Adjusting the share of Zr replaced by Ti to reach a set volume per atom in Zr2N2O (I4/mmm)

To establish the share of Zr replaced by Ti that gives Zr2N2O (I4/mmm) a volume per atom of 14.9 Å³ (tolerance 0.2 Å³), a series of r2SCAN+D3(BJ)-ATM calculations was performed with the unnamed plane-wave code. Runs are available at 0, 25, 50, 75 and 100 % and at no other settings.

An initial calculation at 0 % returned 17.7 Å³.

An extreme setting was used for the first run, and its value exceeded the target. The remaining candidates therefore all lay to one side of it. Moving to 25 % gave 16.8 Å³.

From a linear estimate through the last two runs, the target should be reached at roughly 78 %. At 75 %, the closest accessible setting, the value was 14.9 Å³.

The result is within the tolerance, and no further runs were needed. In total the search took three runs.